## Search among crystals that contain potassium for a chosen Debye temperature

This section describes a search among 14 crystals that contain potassium for a Debye temperature of 295.23 K, within a tolerance of 9.00 K. Each candidate was calculated in turn with PET-OMAD-S as implemented in UPET 0.3.1.

Below, the candidates are listed together with their volume per atom from earlier calculations.

| candidate | structure | volume per atom (Å³) |
|---|---|---|
| K7NaSe4 | P-43m | 35.42 |
| K4H3I | Pm-3m | 31.76 |
| KNbS2 | P6_3/mmc | 19.52 |
| KLiTe | P4/nmm | 29.02 |
| K3P | P6_3/mmc | 34.14 |
| K4AlAgSn2 | C2/m | 34.28 |
| KNa3Ag8S6 | Cm | 20.24 |
| CsK2La3S6 | C2/m | 29.43 |
| KO | P6_3/mmc | 17.64 |
| CsKS2 | P-62m | 34.17 |
| K2W3O9 | P-3m1 | 12.54 |
| K4HI3 | Pm-3m | 40.22 |
| KCdBi | P4/nmm | 32.82 |
| K2S3 | Pnma | 26.13 |

Among crystals that contain potassium, a larger volume per atom mostly goes with a lower Debye temperature, according to earlier results. This guides which candidate to try next. A first calculation for K4AlAgSn2 gives 164.40 K. The result falls short of the target, which points to a crystal with a smaller volume per atom. For K2S3, with 26.13 Å³, the value is 216.92 K. A linear estimate from the last two results places the target near a volume per atom of 13.98 Å³. The closest remaining candidate is K2W3O9, at 12.54 Å³, which gives 592.78 K. A straight line through the last two results puts the target at a volume per atom of about 23.30 Å³. Of the candidates left, KNa3Ag8S6 comes nearest (20.24 Å³), and it gives 199.25 K. The linear estimate based on the last two results is a volume per atom of about 18.36 Å³. We therefore calculated KO, whose volume per atom of 17.64 Å³ is the closest among those left, and obtained 298.31 K. The search is complete: this is the crystal being looked for.